Finding the biaxial strain in the (001) plane that gives PbTiO3 (Amm2) a chosen strain normal to the plane

Using PBE in ABINIT 10.8.3, we look for the biaxial strain in the (001) plane that brings the strain normal to the plane of PbTiO3 (Amm2) to 1.6 %, within 0.1 %. The set of allowed settings is limited to -2, -1, +1 and +2 %.

The first run, at -1 %, gives 0.7 %.

To correct a value that is too low, we use the fact that a crystal that is stretched in a plane usually gets thinner across it. This leads to -2 %, and the run gives 1.6 %.

This meets the tolerance, and the search finishes.